**Searching crystals of two elements for a chosen maximum zone-centre phonon frequency without LO shift**

Which of 12 crystals of two elements has a maximum zone-centre phonon frequency without LO shift of 216.7 cm⁻¹, within 10.0 cm⁻¹? We calculate the maximum zone-centre phonon frequency without LO shift for one candidate at a time with PET-OMat-S in UPET 0.3.1.

We already know the mean nearest-neighbour distances from earlier calculations. They are:

```
candidate,structure,mean nearest-neighbour distance (Å)
BP,wurtzite,1.97
Co2Mo,P6_3/mmc,2.45
Hf8Cr,I4/mmm,2.89
NaSb,Fd-3m,3.32
CoMo3,P4/mmm,2.67
FeSb,P6/mmm,2.68
ZrBi,P6_3/mmc,2.98
YP6,Pm-3m,2.33
TaCo2,cubic Laves,2.51
Ti2W5,Fmmm,2.75
WN,NiAs type,2.20
YNi3,Cu3Au type,2.72
```

In crystals of two elements, a larger mean nearest-neighbour distance tends to come with a lower maximum zone-centre phonon frequency without LO shift. Earlier results show this, and it steers the next pick.

1. We start with YP6, which gives 542.8 cm⁻¹.
2. The result exceeds the target, so a larger mean nearest-neighbour distance is needed. Hf8Cr has 2.89 Å and gives 180.4 cm⁻¹.
3. Assuming a straight line through the last two results, the target lies at a mean nearest-neighbour distance of about 2.83 Å. We pick Ti2W5, whose mean nearest-neighbour distance of 2.75 Å is closest, and get 222.6 cm⁻¹.

So this crystal is the one. The search took three runs.